Target: a Drude plasma energy of 3.599 eV for TiC (rock salt), within 0.006 eV. The biaxial strain in the (001) plane is varied in optB88-vdW runs with VASP 6.6.1. The geometries used here were relaxed with PBEsol beforehand. Calculations can be done at -1.6, -0.8, 0, +0.8 and +1.6 % and at no other settings.

Starting at 0 % gives 3.572 eV. The result is too low. To find the direction, a second run is made at -1.6 %, which gives 3.614 eV.

A straight line through the two latest runs hits the target at about -1.03 %. At -0.8 %, the nearest available setting, the result is 3.582 eV. The results for -1.6 % and -0.8 % lie on either side of the target 3.599 eV, but neither is within tolerance. The closest is -1.6 % at 3.614 eV. A straight line between the two results reaches the target at about -1.23 %.